For ZnCdSeS (P3m1), the biaxial strain in the (11-20) plane is varied until the mean nearest-neighbour distance is 2.41 Å within 0.01 Å. All runs use Stillinger-Weber in LAMMPS. No settings other than -1.5, 0, +1.5 and +3 % are available for runs.

Starting at 0 % gives 2.43 Å.

So far the result is too high, and because stretching a crystal usually moves its atoms apart, the search moves to -1.5 %: 2.41 Å.

This is within the tolerance. The search is complete after two runs.